Goal: find the share of Al replaced by Ga at which the maximum zone-centre vibration frequency of BaAl2O4 (P6_322) reaches 856 cm⁻¹, within 4 cm⁻¹. Calculated with PBEsol in the unnamed code. Settings are limited to 25, 50, 75 and 100 %. Other values cannot be run.

First calculation at 50 % gives 923 cm⁻¹. Too high. One run does not show which way to go. Second run at 75 %: 902 cm⁻¹. Step helped, but too small. Continued to 100 %. Value: 857 cm⁻¹. Close enough to 856 cm⁻¹. Search done after three runs.